**Setting the mean nearest-neighbour distance of Ta2C (CdI2 type) by varying the pressure**

Which pressure gives Ta2C (CdI2 type) a mean nearest-neighbour distance of 2.156 Å, allowing 0.001 Å? The answer comes from calculations with LDA, run in ABINIT 10.8.3. Runs can only be done at 0, 3, 6 and 9 GPa. Nothing in between is available.

The search begins at 0 GPa, with a result of 2.161 Å.
We know that pressure usually brings the atoms closer together. With the value so far too high, the next setting to try is 3 GPa. It gives 2.155 Å.
With 2.155 Å at 3 GPa, the target is reached.
For exactly 2.156 Å, interpolation between the runs suggests about 2.50 GPa.